**A search of crystals that contain carbon for a given band gap**

The task is to find a crystal with a band gap of 4.724 eV, within 0.100 eV, among 10 crystals that contain carbon. The band gap of each candidate is computed separately with r2SCAN in GPAW. The geometries used here come from an earlier relaxation with r2SCAN+D3(BJ). The table lists the known mean atomic mass of every candidate.

| candidate | mean atomic mass (u) |
|---|---|
| Sn2CS2 (I4/mmm) | 62.7 |
| Ag2C2SN2O (Pm) | 39.5 |
| AgCSN (P2_1/m) | 41.5 |
| Hf2CS2 (I4/mmm) | 86.6 |
| GeC (P6_3/mmc) | 42.3 |
| AgCNO (P2_1/m) | 37.5 |
| GeC (rock salt) | 42.3 |
| GeC (NiAs type) | 42.3 |
| GeC (WC type) | 42.3 |
| ZnH6C2 (P2_1/c) | 10.6 |

For crystals that contain carbon, earlier results indicate that the band gap is mostly smaller where the mean atomic mass is higher. The choice of candidates follows this trend.

The first run concerns GeC (P6_3/mmc) and gives 1.236 eV. This is too low, so a crystal with a lower mean atomic mass is tried next: ZnH6C2, whose mean atomic mass is 10.6 u. It gives 4.705 eV. The condition is satisfied, and the search is complete after two runs.